# Share of Ga replaced by In at which AlGa5N6 (P31m) attains the wanted mean nearest-neighbour distance

For AlGa5N6 (P31m), the share of Ga replaced by In giving a mean nearest-neighbour distance of 1.995 Å within 0.006 Å is located with r2SCAN calculations in VASP. The settings available for runs are limited to 0, 20, 60, 80 and 100 %.

Starting at 100 %, the result is 2.044 Å.

A result above the target was obtained at the very first setting, which lay at one end of the range. Only one direction was therefore left open, and 80 % was run next, giving 1.998 Å. This result lies within the tolerance of the target value, so no further runs were made.